**Looking for the right elastic constant C13 among crystals of space group I4/mmm**

Here we search for an elastic constant C13 of 186.8 GPa, within 6.0 GPa, among 11 crystals of space group I4/mmm. Candidates are calculated one at a time with PBEsol in the unnamed code. Earlier calculations give the formation energy of each candidate, listed in the table below.

```
candidate  formation energy (eV/atom)
TiNb2CN2                      -1.1910
NbAl3                         -0.4312
Nb5W2                         -0.0286
TaAl3                         -0.3216
TiMo8                         -0.0891
TaNb7                         -0.0053
GaCu2                         -0.0899
Ba8Sb4H2O                     -1.2262
W3Ge4                         -0.0224
Ga3InN4                       -0.0060
Cu2Ir                          0.1525
```

Earlier results for crystals of space group I4/mmm show that those with a higher formation energy mostly have a higher elastic constant C13. We use this to guide the choice.

First we calculate NbAl3 and obtain 50.2 GPa.

The value is too low, so we choose Cu2Ir, which has a higher formation energy of 0.1525 eV/atom. The calculation gives 195.2 GPa.

Drawing a straight line through the last two points, we expect the target at a formation energy of about 0.1187 eV/atom. We pick TaNb7, whose formation energy of -0.0053 eV/atom is nearest, and get 142.9 GPa.

The search ends here without a hit. The rule that guided it, combined with what we computed, points to a formation energy somewhere from -0.0053 eV/atom to 0.1525 eV/atom. There is no untried candidate in that interval, so we stop. For the record, the closest result was the one for Cu2Ir, at 195.2 GPa.